Goal: find the thickness of a film with (100) faces at which the electron affinity of SnSiO4 (Pmn2_1) is 6.806 eV, give or take 0.050 eV. The calculations are done with PBEsol in VASP 6.6.1. The available settings are 4.4, 5.9, 7.4 and 8.9 Å, and no others can be run.

The first run, at 7.4 Å, gives 5.911 eV.

That is too low, and from one run we cannot tell which way to go, so the second run is at 4.4 Å. It gives 6.824 eV. This is close enough to the target of 6.806 eV, which ends the search after two runs.